Goal: find the share of Cl replaced by F at which the formation energy of SbI3Cl8 (P-1) reaches −0.64 eV/atom, within 0.05 eV/atom. Calculations with PBE+D3(BJ) in GPAW are used to answer this. Runs can be done at 0, 12.5, 62.5, 75 and 100 % only.

The search starts at 12.5 %, which gives −0.78 eV/atom. The value lies below the target. Since one run cannot tell which direction helps, a second is made at 62.5 %, with −1.24 eV/atom. That step went the wrong way, so the next run is on the other side, at 0 %. It gives −0.64 eV/atom. This meets the tolerance. Search finished.